Target for this search: a density of 5.42 g/cm³, within 0.20 g/cm³, among 10 crystals that contain germanium. Candidates are calculated in turn with PBE in VASP. The table gives the known mean atomic mass of every candidate.

| candidate | structure | mean atomic mass (u) |
|---|---|---|
| PtSi4Ge | Cmmm | 63.34 |
| FeGe | WC type | 64.24 |
| MgGe2 | P4/mmm | 56.52 |
| GeSb3O2 | P-6m2 | 78.32 |
| Ge2Sb2Te | P4/mbm | 103.28 |
| Ge3As2 | R-3c | 73.55 |
| AuGe7 | Fm-3m | 88.17 |
| ZnGe2N4 | Imm2 | 38.10 |
| Ga2Ge2O3 | I2_13 | 47.53 |
| Ca4Ge2N | P-3m1 | 45.65 |

Earlier results for crystals that contain germanium show that those with a higher mean atomic mass mostly have a higher density. This guides the choice among the candidates.

A first calculation on GeSb3O2 yields 6.79 g/cm³. Too high. Next is PtSi4Ge, whose mean atomic mass of 63.34 u is lower, with a result of 6.23 g/cm³. From the last two results, a straight line points to a mean atomic mass of about 41.67 u. Closest to that is ZnGe2N4, with 38.10 u, which gives 5.46 g/cm³. That matches 5.42 g/cm³ closely enough, so the search stops after three runs.